## The pressure at which Sr2ZrNbO6 (P4/mmm) reaches the lattice parameter c I was after

Using PBEsol in SIESTA 5.4.2, I looked for the pressure at which the lattice parameter c of Sr2ZrNbO6 (P4/mmm) equals 8.168 Å to within 0.008 Å. The settings available to me were limited to 0, 3, 6 and 12 GPa.

My first run, at 3 GPa, gives 8.122 Å. So far the value was too low. It is well established that pressure usually shortens the lattice parameters, so the next setting to try was 0 GPa, and it gave 8.165 Å. This falls within the tolerance, and I stopped there.